It was to be determined at which strain along [0001] under uniaxial stress the minimum optical phonon frequency of Si3C (R3m) comes to 232.39 cm⁻¹ within 0.50 cm⁻¹. Calculations were performed with LAMMPS 22 Jul 2025 at the Tersoff level. Only the settings -3, -2, -1 and 0 % can be used for the runs.

The search was started at 0 %. The result was 235.48 cm⁻¹.
A value above the target was obtained in the first run, which used a setting at one end of the range. The search is therefore continued on the one remaining side, with −1 %. The result is 232.34 cm⁻¹.
The tolerance is met, and the search is concluded with two runs in total.